The biaxial strain in the (0001) plane at which the density of states near the Fermi level of NiAu2PdSn4 (P-3m1) reaches 0.454 states/eV per atom, within 0.004 states/eV per atom, is determined from calculations with PBE in VASP 6.6.1. Structural relaxation was carried out with PBEsol before the calculations reported here. Runs are possible at -1.2, 0, +1.2 and +2.4 % only, and no other settings were considered.

The search is started at -1.2 %, which yields 0.370 states/eV per atom.

With the first run placed at the extreme setting and its value too low, all remaining candidates lay on one side. Of these, 0 % was calculated next and yielded 0.409 states/eV per atom.

The last two runs define a straight line that meets the target near +1.4 %. The closest setting that can be used is +1.2 %, which gives 0.437 states/eV per atom.

A linear estimate from the last two runs places the target at about +1.9 %. The calculation is therefore performed at +2.4 %, the closest available setting, and yields 0.452 states/eV per atom.

This is within the tolerance of the target, 0.454 states/eV per atom, and the search was ended after four runs.